**Finding the pressure that gives ScTaO4 (P-4m2) a chosen density**

We want to know the pressure at which ScTaO4 (P-4m2) has a density of 7.642 g/cm³, to within 0.008 g/cm³. The runs below were done with r2SCAN in VASP. Calculations are available only at the following settings: 0, 1.5, 3 and 4.5 GPa.

Starting at 0 GPa, we obtain 7.588 g/cm³.

The value so far is too low. Since pressure raises the density, the next run moves to 1.5 GPa, which gives 7.647 g/cm³.

This is within the tolerance, so the search stops here.

For an exact value of 7.642 g/cm³, interpolation between the runs gives about 1.37 GPa.